A target volume per atom of 29.296 Å³, with a tolerance of 0.060 Å³, is set for HfTeSe (C2/m). The required biaxial strain in the (100) plane is located by calculations with rVV10 in the unnamed code. Only the settings -1.5, -0.75, 0, +0.75 and +1.5 % are available for runs.

The search is started at +1.5 %, where 29.438 Å³ is obtained. The value obtained so far is too high. Since stretching a crystal usually gives it more volume, +0.75 % was run next, and 29.131 Å³ was obtained. Neither +0.75 % nor +1.5 % gives a result within the tolerance, although the target of 29.296 Å³ lies between them and no setting exists between the two. The best of them is +1.5 %, at 29.438 Å³. A straight line between their results meets 29.296 Å³ at about +1.15 %.